### Finding a crystal with a chosen minimum direct gap among crystals that contain tin

Which of 14 crystals that contain tin has a minimum direct gap of 0.88 eV, within 0.20 eV? We calculate the minimum direct gap with HSE06@PBE in GPAW, one candidate after another. The calculations start from crystal structures relaxed with PBE. We start from the known mean atomic mass of the candidates, listed below.

```
candidate             mean atomic mass (u)
KSn2BiO6 (Amm2)                         58
Cs2RbSn3I9 (P-3m1)                     123
SiSn (wurtzite)                         73
GeSnSe4 (I-4)                           85
Sn3CO8 (P3m1)                           41
Si5GeSnC5 (R3)                          33
TaSn2BiO6 (Pmm2)                        72
ZnSnAsP (I2_12_12_1)                    72
HfCd2SnO6 (R3)                          62
K2SnPbI6 (P4/mmm)                      117
CsTlSnF6 (P3m1)                         63
MgSnO2 (Pm)                             44
SnF2 (P4_12_12)                         52
HfSi2SnO8 (P3)                          40
```

The choice follows a trend from earlier results for crystals that contain tin: where the mean atomic mass is higher, the minimum direct gap is mostly smaller.

The first candidate is K2SnPbI6, and its minimum direct gap comes out as 1.28 eV. This is too high, so we turn to a crystal with a higher mean atomic mass: Cs2RbSn3I9, with 123 u, which gives 0.77 eV. With this value within the tolerance, the search has found its crystal after two runs.